Finding the strain along [010] under uniaxial stress that gives LaLuO3 (C2/m) the right transverse strain

The aim here is to find the strain along [010] under uniaxial stress at which the transverse strain of LaLuO3 (C2/m) reaches 0.3 %, within 0.1 %. Calculations with MACE-MPA-0 in MACE 0.3.16 provide the answer. Runs are available at -1.5, -0.75, +0.75 and +1.5 % and at no other settings.

A first calculation at -1.5 % yields 0.5 %. So far the result is too high. Physics offers a guide here: a crystal that is stretched in one direction usually shrinks across it. Following that hint, the next run uses +0.75 % and yields -0.2 %.

A straight line through the last two runs reaches the target at about -0.86 %. The nearest available setting is -0.75 %, which gives 0.2 %. That is within the tolerance, so the search ends there, after three runs.